### Search among crystals of space group Amm2 for a given longitudinal speed of sound

Target: longitudinal speed of sound of 4.2 km/s, within 0.2 km/s, among 10 crystals of space group Amm2. Method GFN1-xTB, program tblite 0.8.0, one candidate per run. The volume per atom of each candidate, taken from earlier calculations, is listed below.

```
candidate   volume per atom (Å³)
Al2Ga2SbP3                 22.88
Ga4SbAsP2                  24.33
Ga4SbP3                    23.93
GeSnC14                     7.17
B4SbP3                     13.10
Al4SbP3                    22.07
Al4AsP3                    21.45
Ga4SbAs3                   25.33
HfSi3C4                    12.46
AlGa3SbAs3                 24.64
```

Previous results show that, for crystals of space group Amm2, the volumes per atom and longitudinal speeds of sound mostly move in opposite directions: a larger volume per atom goes with a lower longitudinal speed of sound. The choice was made accordingly.

First run, Al2Ga2SbP3: longitudinal speed of sound 5.5 km/s.

Above target, hence a candidate with a larger volume per atom: Ga4SbAs3 (volume per atom 25.33 Å³) gives 4.2 km/s.

With this result the search ends, since this crystal is the one being looked for.